## Picking a candidate from crystals that contain indium with a given band gap

The question is which of 10 crystals that contain indium has a band gap of 1.023 eV, within 0.050 eV. The band gap is calculated with PBE in Elk 10.4.9, one candidate at a time. Before these calculations, the structures had been relaxed with a different method, PBEsol.

Here are the candidates with their mean atomic mass, which is known beforehand.

```
candidate,mean atomic mass (u)
InAgTeSe (Pmm2),107.32
Sc2InN3 (Immm),41.13
In2O3 (R-3c),55.53
Sc3InN4 (P4/mmm),38.21
Sc3InN4 (C2/m),38.21
AlInSbP (P-4m2),73.63
GaInN2 (R-3m),53.14
In3Au (Fm-3m),135.36
AlIn2AsN2 (P3m1),59.93
LuIn3 (Cu3Au type),129.86
```

A rule of thumb from earlier work on crystals that contain indium: where the mean atomic mass is higher, the band gap is mostly smaller. This guides the choice here.

I started with AlIn2AsN2, which gives 0.000 eV.

The result is below the target, so I moved to a crystal with a lower mean atomic mass, namely Sc3InN4 (C2/m) (38.21 u). That gives 0.998 eV.

So this crystal is the one, found after two runs.